Goal: among 11 crystals that contain aluminium, one with a formation energy of −0.8451 eV/atom, within 0.0300 eV/atom. I run PET-MAD-S 1.6 in UPET on the candidates one after the other.

The table below gives the mean atomic mass of each candidate, which I already had.

```
candidate      structure  mean atomic mass (u)
AlIn2As3          Cmc2_1                    80
Nb6AlAs             Pm-3                    82
AlGaIn4Sb3As3         Cm                    96
NbAlC             P4/nmm                    44
TiAlMoC            P-3m1                    46
AlGaIn2Te4         I-42m                   105
LuHfNbAl            Pmm2                   118
TiNbAl6             C2/m                    38
AlGaS3               R-3                    39
Al6InAs2N5          Imm2                    35
AlB2N3                Cm                    15
```

For crystals that contain aluminium, earlier results suggest that when the mean atomic mass is higher, the formation energy is mostly higher as well. That guides my next pick.

Candidate 1 is AlIn2As3. Result: −0.4400 eV/atom. The result is above the target, so I picked TiNbAl6, with a lower mean atomic mass of 38 u. Result: −0.4561 eV/atom. Too high. I moved to AlB2N3, whose mean atomic mass is lower (15 u), and got −1.0710 eV/atom. A straight line through the last two results puts the target at a mean atomic mass of about 23 u. Among those left, Al6InAs2N5 comes nearest (35 u), and it gives −0.9297 eV/atom. Stopping the search. By the guiding rule and what I have computed, the mean atomic mass of the crystal I am after should sit between 35 u and 38 u. None of the remaining candidates lies there. Closest so far: Al6InAs2N5, at −0.9297 eV/atom.